Among 8 crystals with the rock-salt structure that contain tellurium, we look for an elastic constant C11 of 74 GPa with a tolerance of 3 GPa. The elastic constant C11 of each candidate is calculated with r2SCAN in GPAW 26.7.0, one at a time. The following table gives the formation energy of the candidates, taken from earlier calculations.

```
candidate,formation energy (eV/atom)
SrTe,-2.0353
LaTe,-1.8349
GeTe,-0.0012
BaTe,-2.0990
BiTe,-0.0500
ZnTe,-0.2299
CdTe,-0.3906
YTe,-1.5392
```

Among crystals with the rock-salt structure that contain tellurium, a higher formation energy mostly goes with a higher elastic constant C11, as earlier results show. We use this to choose among the candidates.

Starting with YTe, we obtain 167 GPa.

To lower the result, we choose a lower formation energy. The candidate BaTe (-2.0990 eV/atom) gives 73 GPa.

The result lies within the tolerance around the target, which makes this crystal the answer to the search.